On the strain along [100] under uniaxial stress at which ScNbO4 (Cmmm) attains a set maximum zone-centre phonon frequency without LO shift

For ScNbO4 (Cmmm), the strain along [100] under uniaxial stress is varied until the maximum zone-centre phonon frequency without LO shift equals 725.94 cm⁻¹ within 2.00 cm⁻¹. All runs use MACE-MPA-0 in MACE. Runs can be performed at the following settings only: -0.75, 0, +0.75 and +1.5 %.

The search begins at 0 %, which gives 745.22 cm⁻¹. The value is too high, and the direction to go is not yet clear. A second run at +0.75 % gives 734.35 cm⁻¹.

A linear estimate from the last two runs puts the target near +1.33 %. The closest setting available is +1.5 %, which gives 724.59 cm⁻¹. The target of 725.94 cm⁻¹ is met within the tolerance. The search is complete after three runs.